The aim of this part of the work was to locate the biaxial strain in the (0001) plane for which the strain normal to the plane of Ti3Ru7W3 (R3m) equals 2.186 % within a tolerance of 0.200 %. The calculations were carried out with PBEsol in VASP. Since runs are possible only at -2.4, -1.2, +1.2 and +2.4 %, the answer is restricted to these values.

The first calculation, at +1.2 %, gives -1.075 %.

It is known that a crystal that is stretched in a plane usually gets thinner across it. As the current result was too low, this pointed to -1.2 % as the next setting, and the run there gave 1.096 %.

The straight line defined by the last two results crosses the target at approximately -2.4 %, so the next run was made at -2.4 %, the nearest available setting. It yields 2.195 %.

This value lies within the tolerance, so the search was complete after three runs.